Among 15 crystals of space group P3m1, one is sought whose bulk modulus lies within 10 GPa of 110 GPa. The bulk modulus is obtained candidate by candidate from MACE-MPA-0 calculations in MACE.

Earlier calculations give the mean nearest-neighbour distance of every candidate, as set out in the following table.

```
candidate     mean nearest-neighbour distance (Å)
Ti2NbSiC4                                   2.006
AlGa2Sb2As                                  2.578
Sc2AlGaP4                                   2.440
ZrHfTiS6                                    2.537
NiRu2SiGe2                                  2.501
V2GeSnC2                                    2.049
NbCrN2                                      1.921
Fe2CoNi                                     2.527
TaW2Mo3C6                                   2.191
MnCoTeSe                                    2.579
AlGa2SbAs2N2                                2.114
LaGdSO2                                     2.470
AlIn2P3                                     2.478
TaVMoC3                                     2.141
Cd6TeSe3S2                                  2.656
```

In earlier results for crystals of space group P3m1, those with a larger mean nearest-neighbour distance have mostly shown a lower bulk modulus. The search makes use of this.

Starting with AlGa2SbAs2N2, one obtains 61 GPa. With the result below the target, V2GeSnC2 follows, having a mean nearest-neighbour distance of 2.049 Å, which is smaller. Its result is 105 GPa. That result is within the tolerance, and this crystal is therefore the one sought.